**Search of crystals of four elements for a wanted effective hole mass**

Calculations with r2SCAN+rVV10 in VASP were used to find, among 12 crystals of four elements, one whose effective hole mass is 3.15 mₑ, within 0.09 mₑ. One candidate was calculated at a time.

The band gap of each candidate is known from earlier calculations and is listed below.

| candidate | structure | band gap (eV) |
|---|---|---|
| Mg2AsPSe6 | R3 | 1.92 |
| Zn3Bi2S2Cl8 | C2/m | 3.00 |
| WMo3Se2S6 | Imm2 | 0.81 |
| Na2NbSbO6 | R-3 | 3.20 |
| Mo4TeSe3S4 | Pm | 0.89 |
| Al2Ga2Sb3P | Cmm2 | 0.47 |
| ScGaTeSe2 | R3m | 0.44 |
| Ge4SnTe4Se | R3m | 0.59 |
| Cr2SCl2O | Pmm2 | 0.95 |
| CdGe2SnO7 | C2 | 2.58 |
| ZrHfSeS3 | P3m1 | 0.84 |
| GaB5P3N3 | Amm2 | 0.79 |

For crystals of four elements, a larger band gap has been found in earlier results to go mostly with a larger effective hole mass. The choice was guided by this. First, Al2Ga2Sb3P was calculated, with a result of 0.17 mₑ. Too low a result was obtained, and the next candidate, Na2NbSbO6, was picked for its larger band gap of 3.20 eV. Its result is 3.10 mₑ. This lies within the tolerance, and the search was stopped after two runs, with this crystal as the result.